Which of these 9 crystals that contain oxygen has a minimum direct gap of 3.164 eV, within 0.100 eV? The minimum direct gap is calculated with G0W0@PBE in VASP 6.6.1, one candidate at a time. For the structures, we relied on a prior relaxation with PBE.

The table below gives the known mean atomic mass of each candidate.

| candidate | mean atomic mass (u) |
|---|---|
| BaCaTi2O6 (I4mm) | 37 |
| ScBiTeO2 (I4mm) | 83 |
| ScAlO3 (R3c) | 24 |
| ZrHfPb2O6 (R3m) | 78 |
| MgO (wurtzite) | 20 |
| CaSnO2 (R3m) | 48 |
| NaNbBi2O6 (P4mm) | 63 |
| YGa2InO6 (Cm) | 44 |
| KNbO3 (cubic perovskite) | 36 |

Since earlier results for crystals that contain oxygen show a higher mean atomic mass mostly going with a smaller minimum direct gap, the search follows that pattern when choosing candidates.

A first calculation for YGa2InO6 gives a minimum direct gap of 3.306 eV. The result is above the target, so the next candidate should have a higher mean atomic mass. CaSnO2, with 48 u, comes out at 3.194 eV. This crystal is the one we were after, and the search ends.